At which strain along [110] under uniaxial stress does the transverse strain of SrTiO3 (cubic perovskite) reach -0.443 %, within 0.050 %? Calculations with rigid-ion Morse in LAMMPS 22 Jul 2025 answer this. Sampling is restricted to -2, -1, +1 and +2 %, with nothing in between.

A first calculation at -2 % returns 0.523 %. The value so far is too high. Since a crystal that is stretched in one direction usually shrinks across it, the next run moves to -1 %, which gives 0.255 %.

A straight line through the last two runs reaches the target at about +1.6 %. The nearest available setting, +2 %, gives -0.474 %. This falls within the tolerance, so the search for -0.443 % ends with three runs.